The aim was to identify which of 11 point defects in crystals that contain tellurium had a defect formation energy of 1.63 eV within 0.10 eV. Candidates were calculated one after the other with PBEsol in GPAW.

The following table lists the candidates together with their maximum shift of a host atom, taken from earlier calculations.

| candidate | crystal structure | defect | max. shift of a host atom (Å) |
|---|---|---|---|
| Al5Ga3Te4Se4 | – | Ga-on-Se antisite (site 1 of 3), sheet, cell of 32 atoms | 0.7 |
| Ge3PbTe4 | Cm | Ge-on-Te antisite (site 3 of 3), cell of 24 atoms | 0.3 |
| Ga4TeSeS2 | – | Te-on-Se antisite, sheet, cell of 32 atoms | 0.1 |
| CdPb4Te4S | R3m | Te-on-Pb antisite (site 2 of 4), cell of 30 atoms | 0.5 |
| ScSbTe2Se | – | Te vacancy (next to 3 Sc), sheet, cell of 34 atoms | 0.3 |
| Ge6TeSe2S3 | P3m1 | Te-on-S antisite (site 2 of 3), cell of 36 atoms | 0.2 |
| RhTe | NiAs type | Rh vacancy, cell of 31 atoms | 0.1 |
| HfTeSe | – | Te vacancy, sheet, cell of 35 atoms | 0.4 |
| Ga7Te10 | R32 | Te vacancy (site 1 of 5), cell of 33 atoms | 0.5 |
| BiSbTe3 | – | Sb-on-Te antisite (next to 4 Bi and 2 Sb), sheet, cell of 20 atoms | 0.1 |
| AlGaTe2 | – | Al-on-Ga antisite, sheet, cell of 36 atoms | 0.0 |

Earlier results for point defects in crystals that contain tellurium showed that those with a larger maximum shift of a host atom mostly had a higher defect formation energy. This trend guided the choice of candidates.

First, -0.05 eV was obtained for the Rh vacancy in RhTe. The result fell short of the target, so a candidate with a larger maximum shift of a host atom was calculated next. For the Te vacancy in Ga7Te10, with 0.5 Å, the result was 1.81 eV. This result was too high, so a crystal with a smaller maximum shift of a host atom was taken next: the Te vacancy in HfTeSe, with 0.4 Å, gave 2.22 eV. The value for the Te vacancy in HfTeSe did not follow the rule of thumb and lay further from the target. The maximum shift of a host atom alone thus did not decide the outcome, and the search proceeded. To lower the result, we selected the Ge-on-Te antisite in Ge3PbTe4, whose maximum shift of a host atom of 0.3 Å was smaller, and obtained 1.57 eV. This crystal was accordingly the one sought, and no further candidates were examined after four runs.